### Finding the pressure that gives SrSc2PbO6 (P4/mmm) its wanted lattice parameter c

The task: find the pressure that gives SrSc2PbO6 (P4/mmm) a lattice parameter c of 8.1249 Å, within 0.0080 Å. We use PBEsol in Quantum ESPRESSO 7.5. Only the settings 0, 3, 6 and 9 GPa are available for a run, and the search stays within them.

The first run, at 0 GPa, gives 8.1798 Å. So far the value is too high. We know that pressure usually shortens the lattice parameters. This points to 6 GPa as the next setting, and it yields 8.0675 Å. Drawing a straight line through the last two results, we expect the target at about 2.9 GPa. The closest setting we can use is 3 GPa, which yields 8.1210 Å. The search ends here, since the result matches 8.1249 Å within the tolerance.

All runs from the steps above appear in the table below, in the sequence in which they take place.

```
pressure (GPa)   c (Å)
0               8.1798
6               8.0675
3               8.1210
```